At which pressure does the band gap of SrTi2PbO6 (I-42m) come to 1.69 eV, within 0.01 eV? The question is addressed by calculations with PBE, carried out in CP2K. Before these calculations, all structures had been relaxed using PBEsol. Calculations are available only at 0, 4, 8, 12 and 16 GPa, so the question can be answered only for these settings.

A first calculation is made at 0 GPa and gives 1.77 eV.
Because the opening run at the extreme end of the range already produced a value above the target, the search could move in one direction only. At 4 GPa the result was 1.73 eV.
Drawing a straight line through the two most recent results puts the target near 8.0 GPa. The closest setting that can be used, 8 GPa, yields 1.69 eV.
The result is close enough to the target value of 1.69 eV, so the search ends after three runs.